### Target volume per atom of BaSrZr2O6 (Amm2) and the corresponding biaxial strain in the (001) plane

The aim is to establish, by PBEsol calculations in VASP 6.6.1, the biaxial strain in the (001) plane at which the volume per atom of BaSrZr2O6 (Amm2) equals 14.4 Å³ to within 0.1 Å³. Runs are limited to 0, +1.5, +3 and +4.5 %, and no intermediate settings are available.

We began at +4.5 %, which gives 15.3 Å³. The result stands too high, and stretching a crystal usually gives it more volume. On that basis +1.5 % is chosen next and gives 14.7 Å³. A straight line through the last two runs suggests 0.0 %. The nearest setting that can be used is 0 %, giving 14.4 Å³. This meets the target of 14.4 Å³ within tolerance. The search is complete after three runs.

The runs described above are listed below in the order in which they were carried out.

<table>
<tr><th>strain (%)</th><th>volume per atom (Å³)</th></tr>
<tr><td>4.5</td><td>15.3</td></tr>
<tr><td>1.5</td><td>14.7</td></tr>
<tr><td>0</td><td>14.4</td></tr>
</table>